This section describes a search for the strain along [0001] under uniaxial stress that brings the band gap of Mo2TeSe3 (P3m1) to 0.61 eV, with a tolerance of 0.01 eV. All runs use PBEsol in Quantum ESPRESSO 7.5. These calculations were performed on structures that had already been relaxed at the PBE+D3(BJ) level. Only the settings -1.5, -0.75, 0, +0.75 and +1.5 % are available for runs.

Starting at -1.5 %, the first result is 0.43 eV. With the first run made at a limit of the range and its value too low, settings on only one side are left for consideration. 0 % is selected next. The result is 0.52 eV. From a linear estimate based on the last two results, the target is expected near +1.50 %. The closest setting that can be used is +1.5 %, where 0.61 eV is obtained. The search therefore ends, the target of 0.61 eV having been reached within the tolerance after three runs.

For reference, all runs are tabulated below in order of execution.

```
strain (%)  band gap (eV)
-1.5                 0.43
0                    0.52
1.5                  0.61
```